At which biaxial strain in the (001) plane does the mean nearest-neighbour distance of SrTi2PbO6 (Amm2) reach 2.039 Å, to within 0.003 Å? We answer this with SevenNet-l3i5+D3(BJ) calculations in SevenNet. Keep in mind that runs can be done only at -3, -2, -1 and 0 %.

The search begins with a run at -1 %, which gives 2.025 Å. The current result is too low. We know that stretching a crystal usually moves its atoms apart, so we move to 0 %, and the value there is 2.040 Å. That meets the target: at 0 %, the result is 2.040 Å, after two runs in all.